At which strain along [010] under uniaxial stress does the density of Bi4Sb2Te9 (C2/m) reach 7.529 g/cm³, within 0.006 g/cm³? We answer this with calculations using PBE+D3(BJ) in VASP. Runs are available at -4.5, -3, -1.5 and 0 % and at no other settings.

To begin, we try 0 %. The result is 7.486 g/cm³.

Our current value is too low. Because stretching a crystal usually lowers its density, the next run uses −1.5 %, and the result is 7.526 g/cm³. That is within the tolerance, and no further runs are needed.